## Identifying a crystal with the required ionisation energy from among films with (010) faces that contain selenium

The task is to find which of 11 films with (010) faces that contain selenium has an ionisation energy of 6.13 eV, to within 0.06 eV. The ionisation energy is calculated for one candidate at a time with HSE06@PBE in GPAW. Structural relaxation was carried out separately, with r2SCAN, prior to these calculations.

Earlier calculations give the following values of band gap for the candidates.

| candidate | crystal structure | film | band gap (eV) |
|---|---|---|---|
| Cd2HgSeS2(010) | Cm | 4.1 Å | 2.59 |
| Cd3Se2S(010) | Cmc2_1 | 7.4 Å | 2.23 |
| Cd2TeSe(010) | Pmn2_1 | 8.9 Å | 2.00 |
| BaSe2(010) | C2/c | 7.2 Å | 1.61 |
| LiInSe2(010) | Pna2_1 | 8.4 Å | 2.79 |
| ZnCdSe2(010) | Pmc2_1 | 14.4 Å | 2.09 |
| BeCd4Te3Se2(010) | Cm | 4.3 Å | 2.86 |
| Ge2TeSe(010) | Cm | 8.1 Å | 1.22 |
| ZrHfSe4(010) | P2_1/m | 4.0 Å | 2.69 |
| Li3AlGa2Se3S3(010) | Cm | 5.5 Å | 2.60 |
| BiSeI(010) | Pnma | 4.2 Å | 2.85 |

In films with (010) faces that contain selenium, earlier calculations show the ionisation energy tending to be higher when the band gap is larger. Candidates are chosen with this in mind.

LiInSe2(010) was calculated first and gives 6.63 eV. The value exceeds the target. We therefore moved to Cd2HgSeS2(010), whose band gap is smaller at 2.59 eV, and obtained 6.35 eV. Since the value is too high, the search moves to a smaller band gap and takes Cd3Se2S(010) (2.23 eV), which yields 6.37 eV. Contrary to the rule of thumb, Cd3Se2S(010) took the value further from the target, which shows that more than the band gap is involved. Being too high, this points towards a smaller band gap. The candidate ZnCdSe2(010), with a band gap of 2.09 eV, gives 6.17 eV. The result lies within tolerance of the target of 6.13 eV, so the search closes with this crystal.